## Searching for a wanted linear thermal expansion coefficient at 300 K across crystals with the half-Heusler structure that contain germanium

Among 8 crystals with the half-Heusler structure that contain germanium, we look for one whose linear thermal expansion coefficient at 300 K comes to 7.01 ×10⁻⁶/K, allowing 0.10 ×10⁻⁶/K either way. We calculate the linear thermal expansion coefficient at 300 K with PBEsol in VASP, one crystal at a time.

The following table gives one value per candidate: its formation energy, as found in earlier calculations.

\begin{tabular}{lr}
\hline
candidate & formation energy (eV/atom) \\
\hline
HfPtGe & -1.0036 \\
HfNiGe & -0.8050 \\
TiPdGe & -0.6617 \\
ZrPtGe & -1.0352 \\
TiPtGe & -0.8967 \\
LiGaGe & -0.2909 \\
ScAuGe & -0.7495 \\
TiNiGe & -0.7433 \\
\hline
\end{tabular}

Earlier calculations on crystals with the half-Heusler structure that contain germanium show a trend that guides our choice: crystals of this kind with a higher formation energy mostly have a larger linear thermal expansion coefficient at 300 K.

First we take ScAuGe, for which the linear thermal expansion coefficient at 300 K is 9.92 ×10⁻⁶/K. Since the value exceeds the target, the next candidate should have a lower formation energy. The calculation for TiPtGe, whose formation energy is -0.8967 eV/atom, gives 6.97 ×10⁻⁶/K. This lies close enough to 7.01 ×10⁻⁶/K, so the search ends with this crystal after two runs.